I want to know at which thickness of a film with (0001) faces the band gap of SiO2 (P3_221) comes to 3.769 eV, within 0.010 eV. To find out, I run PBE+D3(BJ) calculations in GPAW 26.7.0. For the structures themselves I relied on a prior relaxation with PBE. For this question, I am limited to 5.5, 7.4, 9.2 and 11 Å.

I start with a run at 5.5 Å and obtain 3.614 eV. At the extreme setting I started from, the result was too low. With just one direction left open, 9.2 Å is next, and it gives 3.774 eV. That meets the tolerance, and the search is complete.